Among 15 sheets that contain indium, the aim was to find one whose ionisation energy is 7.055 eV, give or take 0.070 eV. Each candidate was calculated in turn with r2SCAN+D3(BJ), using VASP. The candidates' mean nearest-neighbour distances, from calculations done earlier, are set out in this table:

```
candidate            form  mean nearest-neighbour distance (Å)
GaInS2           2 layers                                 2.43
GaInS3           2 layers                                 2.33
InSb2S4Cl    single layer                                 2.54
AlIn2Se3         2 layers                                 2.49
GaIn5Se4S2   single layer                                 2.55
In6Se5S      single layer                                 2.61
InS              3 layers                                 2.52
In2S3            2 layers                                 2.57
In6Te2Se3S       2 layers                                 2.65
InSiTe3          3 layers                                 2.57
Ga5InTe6         2 layers                                 2.58
Ga2In4TeSe5      2 layers                                 2.58
GaIn5Te3Se3  single layer                                 2.64
In4Se3S          2 layers                                 2.60
InTe         single layer                                 2.81
```

Earlier results for sheets that contain indium show that those with a larger mean nearest-neighbour distance mostly have a lower ionisation energy, and I used that to guide the choice. First up was InTe, at 5.667 eV. With the result too low, I turned to InSb2S4Cl, which has a smaller mean nearest-neighbour distance (2.54 Å), and obtained 6.205 eV. Being below the target, this pointed towards a smaller mean nearest-neighbour distance, so I took GaInS2 next, with a mean nearest-neighbour distance of 2.43 Å, and got 6.500 eV. Too low, so I moved to a crystal with a smaller mean nearest-neighbour distance, namely GaInS3 (2.33 Å), which gave 7.044 eV. This crystal fits the target, so no further candidates needed checking.